At which strain along [001] under uniaxial stress does the uniaxial stress of CaSn (Cmcm) come to 0.478 GPa, within 0.100 GPa? We answer this with calculations using PET-OMat-S in UPET. Runs are possible only at -2, -1, +1 and +2 %, and the search therefore stays within this set.

We begin with a run at −1 %. It gives −0.565 GPa. The current value is too low. Since more stretching needs more tensile stress, the search moves to +2 %, which gives 0.877 GPa. A straight line through the last two runs reaches the target at about +1.2 %. The nearest available setting is +1 %, and it gives 0.455 GPa. That meets the tolerance, so no further run is needed.